Finding the pressure that gives ScGa3N4 (P-6m2) a chosen lattice parameter c

At which pressure does the lattice parameter c of ScGa3N4 (P-6m2) reach 9.08 Å, to within 0.01 Å? Calculations with PBE in Quantum ESPRESSO answer the question. The available runs cover 0, 1.5, 3, 4.5 and 6 GPa and nothing in between.

Starting from 0 GPa, the calculation gives 9.13 Å. So far the result is too high, and pressure usually shortens the lattice parameters. That points the search toward 3 GPa, where the value becomes 9.03 Å. Treating the change between the last two runs as linear, we expect the target near 1.5 GPa. The run at 1.5 GPa, the nearest available, gives 9.08 Å. With the target reached within the tolerance, no further runs are needed. In total the search took three runs.